The task is to find, among 15 crystals that contain aluminium, one whose minimum direct gap is 1.09 eV to within 0.20 eV. Each candidate is calculated separately with r2SCAN+rVV10 in the unnamed plane-wave code. From earlier calculations we know the formation energy of each candidate. These values are collected below.

| candidate | structure | formation energy (eV/atom) |
|---|---|---|
| SrZrAl2O6 | P4/mmm | -3.304 |
| Al4GaP5 | Imm2 | -0.687 |
| BaTa2Al2Pb3O12 | I4mm | -2.702 |
| Ca2AlAgTe4 | I-42m | -0.950 |
| Al2In4As5P | P3m1 | -0.417 |
| CaHfAl2O6 | R32 | -3.414 |
| AlBO3 | R-3c | -3.015 |
| AlInCu2O4 | P-3m1 | -1.735 |
| AlGa6N7 | C2/m | -0.433 |
| TaAlO4 | Pc | -3.232 |
| Al4As3P | Amm2 | -0.634 |
| Al3GaInSb5 | R3m | -0.208 |
| Sc3AlN4 | Pmmm | -1.987 |
| YAlInN3 | P3m1 | -0.997 |
| AlGa2SbAs2 | Pm | -0.375 |

Earlier results for crystals that contain aluminium show that those with a higher formation energy mostly have a smaller minimum direct gap. This guides the choice. We begin with AlBO3. Its minimum direct gap comes out as 6.93 eV. The result is above the target. We therefore turn to a crystal with a higher formation energy, namely Al3GaInSb5 (-0.208 eV/atom), and obtain 0.49 eV. A linear estimate based on the last two results points to a formation energy of about -0.470 eV/atom. We take AlGa6N7, whose formation energy of -0.433 eV/atom is closest among those left, and get 1.80 eV. A straight line through the last two results puts the target at a formation energy of about -0.311 eV/atom. Among the remaining candidates, AlGa2SbAs2 comes nearest, with -0.375 eV/atom, and gives 0.66 eV. The value falls short of the target, which points to a crystal with a lower formation energy. Al2In4As5P has -0.417 eV/atom, and its calculation gives 0.86 eV. We can now state the result of the search. Based on what has been computed and on the rule that directed the choices, the formation energy we are looking for lies between -0.433 eV/atom and -0.417 eV/atom. No untried candidate falls within these limits. The closest result remains that of Al2In4As5P, at 0.86 eV.